The aim is to find which of 13 crystals that contain germanium has a band gap of 3.158 eV, within 0.100 eV. The band gap is calculated for one candidate at a time with LDA in Quantum ESPRESSO. The crystal structures had been relaxed with PBE before these calculations. The mean atomic mass is already known for each candidate and is listed in the table below.

```json
[
  {"candidate": "Pd2Ge (P6_3/mmc)", "mean atomic mass (u)": 95.2},
  {"candidate": "SiGe (R-3m)", "mean atomic mass (u)": 50.4},
  {"candidate": "Si2GeSnO8 (C2)", "mean atomic mass (u)": 31.3},
  {"candidate": "ZrHfGe2O8 (I-4m2)", "mean atomic mass (u)": 45.2},
  {"candidate": "ZnGeO2 (Pmn2_1)", "mean atomic mass (u)": 42.5},
  {"candidate": "TiGe2 (Fddd)", "mean atomic mass (u)": 64.4},
  {"candidate": "HfGeO4 (P-4m2)", "mean atomic mass (u)": 52.5},
  {"candidate": "PdIr3Ge4 (Pm)", "mean atomic mass (u)": 121.7},
  {"candidate": "GeSn2C (P3m1)", "mean atomic mass (u)": 80.5},
  {"candidate": "CaHgGeSe3 (P-6)", "mean atomic mass (u)": 91.7},
  {"candidate": "Zr2HfGeO8 (P-4m2)", "mean atomic mass (u)": 46.8},
  {"candidate": "Si2GeSnO8 (Amm2)", "mean atomic mass (u)": 31.3},
  {"candidate": "NbW4Si9Ge (I4mm)", "mean atomic mass (u)": 76.9}
]
```

Among crystals that contain germanium, a higher mean atomic mass has mostly come with a smaller band gap in earlier results. The search used this to decide which candidate to try.

The first calculation, for SiGe, gives 0.249 eV.

This is too low, so a crystal with a lower mean atomic mass is next: Si2GeSnO8 (C2), whose mean atomic mass is 31.3 u. It gives 3.171 eV.

The search stopped here, since this crystal gives the required value within the tolerance.